## Finding the share of Si replaced by Sn that gives ZrSi3O8 (Fmm2) a chosen mean nearest-neighbour distance

SevenNet-l3i5 calculations in SevenNet are used to find the share of Si replaced by Sn at which the mean nearest-neighbour distance of ZrSi3O8 (Fmm2) equals 1.9428 Å to within 0.0100 Å. Runs are available at 0, 33.3, 66.7 and 100 % and at no other settings.

The first run, at 33.3 %, gives 1.7074 Å.

This is too low. With a single run we cannot tell which direction to move, so a second run is made at 66.7 %. It gives 1.8122 Å.

Since the last step helped but did not go far enough, we move on in the same direction to 100 %. The result is 1.9472 Å.

This is within the tolerance, so the search is complete.